### Effective hole mass of crystals that contain selenium: screening for a target value

Task: among 12 crystals that contain selenium, find one with an effective hole mass of 0.15 mₑ ± 0.02 mₑ. Candidates are calculated one by one with r2SCAN in the unnamed plane-wave code. For reference, the minimum direct gap of each candidate, known from previous calculations, is tabulated here.

| candidate | structure | minimum direct gap (eV) |
|---|---|---|
| PtSnSe4 | Imma | 0.677 |
| Ag2SnSeS2 | Cmc2_1 | 0.459 |
| Ca3SiSe | Imma | 0.713 |
| BeCd2Se2S | I-4m2 | 1.722 |
| Ca3GeSe4 | Pmmm | 1.624 |
| SrAlGaSe4 | P4/nbm | 2.597 |
| ZnCdHgSe3 | Imm2 | 0.530 |
| Cd5TeSe3S | Imm2 | 0.912 |
| MgZn2Te2Se | Cm | 1.470 |
| Ga2AgAsSe2 | I-4m2 | 0.353 |
| BaHgSe2 | R-3m | 2.724 |
| Mg2Cd2TeSe3 | P3m1 | 1.495 |

The selection was guided by earlier results for crystals that contain selenium, according to which those with a larger minimum direct gap mostly have a larger effective hole mass.

The search begins with PtSnSe4, which gives 0.54 mₑ.

Too high. Next is Ga2AgAsSe2, whose minimum direct gap is smaller (0.353 eV). Result: 0.14 mₑ.

The crystal sought is therefore this one. No further candidates were examined.